**Finding the pressure that gives Al3Ni (Pnma) the wanted density**

The density of Al3Ni (Pnma) should come to 3.97 g/cm³, within 0.01 g/cm³. I searched for the pressure that does this, using PBEsol in the unnamed plane-wave code. Keep in mind that the settings are limited to -2, -1, 0, 0.3, 0.7, 1.5, 3, 5, 7.5 and 10 GPa.

I began with a run at 0.7 GPa. It came out at 4.06 g/cm³. So far the value is too high. Since pressure raises the density, the next setting should be 0.3 GPa. It gives 4.05 g/cm³.

A straight line through the two latest results hits the target near -2.90 GPa. The nearest setting is -2 GPa, and there the result was 3.97 g/cm³. This lies within the tolerance of the target. The search took three runs.